### Selection among films that contain sodium by ionisation energy

Among 10 films that contain sodium, a crystal is sought whose ionisation energy is 3.83 eV ± 0.20 eV. Candidates are calculated one by one with PBEsol in GPAW 26.7.0. Structures: relaxed with r2SCAN prior to these calculations.

Known band gap of the candidates (earlier calculations):

| candidate | crystal structure | film | band gap (eV) |
|---|---|---|---|
| NaYS2(11-20) | R-3m | 3.9 Å | 3.05 |
| NaI(110) | rock salt | 11.3 Å | 3.09 |
| NaNO2(100) | Imm2 | 7.1 Å | 2.39 |
| NaInSe2(11-20) | R-3m | 9.9 Å | 0.90 |
| NaLuSeS(110) | I4_1md | 11.9 Å | 2.08 |
| NaTaN2(11-20) | R-3m | 9.3 Å | 1.48 |
| Na3Sb(0001) | P6_3/mmc | 19.1 Å | 0.51 |
| NaBiF6(001) | Fm-3m | 4.3 Å | 3.17 |
| Na2Se(110) | antifluorite | 19.3 Å | 1.94 |
| NaMoO3F(010) | P2_1/m | 3.7 Å | 3.59 |

Earlier results for films that contain sodium show that those with a larger band gap mostly have a higher ionisation energy. This guides the choice of the next candidate. Calculation begins with NaNO2(100), which gives 5.51 eV. The result exceeds the target. The next candidate has a smaller band gap: Na2Se(110) (1.94 eV), giving 4.62 eV. A straight line through the last two results puts the target at a band gap of about 1.54 eV. Of the crystals left, NaTaN2(11-20) comes nearest, with 1.48 eV, and gives 3.87 eV. This is the crystal sought. The search is complete after three runs.